Selecting among crystals of three elements by band gap

This part of the data set looks for a crystal among 14 crystals of three elements whose band gap is 4.650 eV, to within 0.300 eV. Candidates are calculated one after the other with HSE06@PBE in GPAW. The geometries come from an earlier relaxation with PBEsol and were kept as they were for the present calculations.

Before any calculation of the target property, the mean atomic mass of every candidate was already available, as listed below.

```
candidate        mean atomic mass (u)
TaAlO4 (Cmmm)                   45.32
K2MgF4 (I4/mmm)                 25.50
GaBP2 (P3m1)                    35.62
CaMgO4 (P2_1/c)                 21.40
SrZnF4 (P4/mmm)                 38.17
Al4GaAs5 (Cm)                   55.23
Zn6TeS5 (P3m1)                  56.68
AlGaO3 (R3m)                    28.94
KNa3Br4 (Pm-3m)                 53.46
ZnGeO3 (R-3)                    37.20
SrCa2F6 (P-3m1)                 31.31
Ga7As3P4 (R3)                   59.77
CdPb4S5 (P-6m2)                110.15
ZrGeO4 (I4_1/a)                 37.98
```

In earlier results for crystals of three elements, a smaller band gap mostly appears together with a higher mean atomic mass, and the search used this relation to decide which candidates to calculate.

Calculating Zn6TeS5 first yields a band gap of 1.027 eV.

Since the value lies below the target, the search moves to a lower mean atomic mass and takes AlGaO3 (28.94 u), which yields 4.684 eV.

This crystal is the one that was looked for, and the search stopped here.